**Which pressure gives PbO2 (rutile) the desired density**

For PbO2 (rutile), we search for the pressure that gives a density of 9.19 g/cm³ within 0.02 g/cm³. The runs use LAK in VASP 6.6.1. Calculations are available only at 0, 1.5, 3 and 6 GPa.

The first run, at 0 GPa, gives 9.08 g/cm³.

So far the value is too low. The next setting is 1.5 GPa, chosen because pressure raises the density. It gives 9.19 g/cm³. The result lies within the tolerance. The search ends after two runs.